We look for the pressure that gives AlNi (CsCl type) a Grüneisen parameter of 1.88, within 0.01. Each run is a PBEsol calculation in VASP. You can run the calculation at 0, 2.5, 5 and 7.5 GPa, but at no other setting.

We start at 5 GPa. The result is 1.85. This falls short of the target. One point is not enough to choose a direction. At 2.5 GPa we get 1.88. This is close enough to 1.88. We stop after two runs.